## Finding the thickness of a film with (10-10) faces at which AgCl (wurtzite) has the wanted mean nearest-neighbour distance

For AgCl (wurtzite), the task is to tune the thickness of a film with (10-10) faces until the mean nearest-neighbour distance is 2.4996 Å, within 0.0020 Å. Each setting is calculated with PBEsol in Quantum ESPRESSO 7.5. The calculations can be done at 3.6, 7.3, 10.9 and 14.5 Å and at no other settings.

The search begins at 3.6 Å, with a result of 2.4558 Å.

The first run already used the setting at the end of the range, and its value came out too low. Only settings on one side remain, so the next run used 7.3 Å, which gave 2.4817 Å.

Since the last step did not go far enough, the next setting is 10.9 Å, further in the same direction, with a result of 2.4913 Å.

The last step went the right way but not far enough, so the next run is at 14.5 Å, further on. It gives 2.4984 Å.

This result is inside the tolerance, so the search is complete.